Target mean nearest-neighbour distance for NbMoSeS3 (P3m1): search over biaxial strain in the (0001) plane

This search targets a mean nearest-neighbour distance of 2.475 Å, within 0.002 Å, for NbMoSeS3 (P3m1), varying the biaxial strain in the (0001) plane. All runs use PBE+D3(BJ) in VASP. Calculations are available only at the following settings: 0, +1.2, +2.4 and +3.6 %.

A first calculation at 0 % gives 2.454 Å. It is known that stretching a crystal usually moves its atoms apart. As the value was too low, the search moved to +2.4 %, and the result was 2.471 Å. The last change moved toward the target but fell short, so the next run is at +3.6 %, further in the same direction. It gives 2.481 Å. The search ends without a match. The settings +2.4 % and +3.6 % are adjacent, and their results bracket the target of 2.475 Å, yet both fall outside the tolerance. The closest result, 2.471 Å, belongs to +2.4 %. A straight line between the two results meets the target at approximately +2.9 %.

The table below lists all runs described above, in the order in which they were made.

| strain (%) | mean nearest-neighbour distance (Å) |
|---|---|
| 0 | 2.454 |
| 2.4 | 2.471 |
| 3.6 | 2.481 |